### The strain along [100] under uniaxial stress at which KLaTi2O6 (Amm2) reaches a target volume per atom

We searched for the strain along [100] under uniaxial stress at which the volume per atom of KLaTi2O6 (Amm2) equals 11.743 Å³ to within 0.004 Å³. All runs used PBEsol as implemented in VASP 6.6.1. The accessible settings are restricted to -2, -1, 0, +1 and +2 %.

The starting point was 0 %, which gave 11.794 Å³. So far the result is too high. It is known that stretching a crystal usually gives it more volume. The search therefore moves to -2 %. There the value is 11.745 Å³. This lies within the tolerance of the target value. No further runs are needed.